**Searching among crystals that contain phosphorus for a given entropy at 298 K**

The task is to find, among 11 crystals that contain phosphorus, one whose entropy at 298 K is 16.39 J/(K·mol of atoms) within 0.50 J/(K·mol of atoms). Candidates are calculated one by one with PET-OMAD-S, using UPET 0.3.1. For every candidate the mean nearest-neighbour distance is already known from earlier calculations. The table below collects these values.

| candidate | structure | mean nearest-neighbour distance (Å) |
|---|---|---|
| MgGeP2 | I-42d | 2.38 |
| Sc4As3P | Pm-3m | 2.69 |
| Ga2BiP | I-42d | 2.46 |
| Mo3PC2 | R32 | 2.24 |
| Y4AsP3 | Pm-3m | 2.82 |
| LiNi2P2 | I4/mmm | 2.32 |
| Al3Sb2P | P3m1 | 2.51 |
| BaPd2P2 | I4/mmm | 2.59 |
| Al2SbP | P-4m2 | 2.47 |
| Ga3InP4 | P-4m2 | 2.38 |
| BaLiP | P6_3/mmc | 2.84 |

Among crystals that contain phosphorus, a larger mean nearest-neighbour distance has mostly gone together with a higher entropy at 298 K in earlier results, and the search makes use of this.

We begin with LiNi2P2, which gives 24.86 J/(K·mol of atoms).

Being too high, the value points to a smaller mean nearest-neighbour distance. Accordingly, Mo3PC2 (2.24 Å) is calculated next, giving 16.72 J/(K·mol of atoms).

With this result inside the tolerance, the search among the crystals stops here.